Finding the biaxial strain in the (100) plane that gives Ba4CaO5 (I4/mmm) a chosen in-plane stress

We look for the biaxial strain in the (100) plane at which the in-plane stress of Ba4CaO5 (I4/mmm) reaches -1.136 GPa within 0.200 GPa, and answer this with PET-OMat-S+D3(BJ) calculations in UPET 0.3.1. Calculations are possible at -1.6, -0.8, +0.8 and +1.6 % and at no intermediate or further settings.

Our first run uses +0.8 % and returns 0.982 GPa.

The current result is too high. It is known that more stretching needs more tensile stress. The search accordingly steps to -0.8 %, where the value becomes -1.033 GPa.

With this value inside the tolerance, no further run is needed.